## Target volume per atom for Zn2Al3 (C2/m): search over biaxial strain in the (100) plane

The aim is to find the biaxial strain in the (100) plane at which the volume per atom of Zn2Al3 (C2/m) reaches 15.48 Å³, within 0.03 Å³. This is determined by calculations with PBEsol in VASP 6.6.1. Calculations are available only at the following settings: -1, 0, +1 and +2 %.

Starting at −1 %, the calculation returns 15.40 Å³. It is known that stretching a crystal usually gives it more volume. As the value was too low, the search moved to +1 %, and the result was 15.66 Å³. A linear estimate based on the last two runs points to about −0.4 %, and the nearest available setting, 0 %, yields 15.54 Å³. The target of 15.48 Å³ falls between the results for −1 % and 0 %, which are neighbouring settings. Both results miss it by more than the tolerance. The nearest is 0 %, which gives 15.54 Å³. On a straight line between the two, the target corresponds to roughly −0.4 %.

Table of all runs, listed in the order in which they were carried out:

```
strain (%),volume per atom (Å³)
-1,15.40
1,15.66
0,15.54
```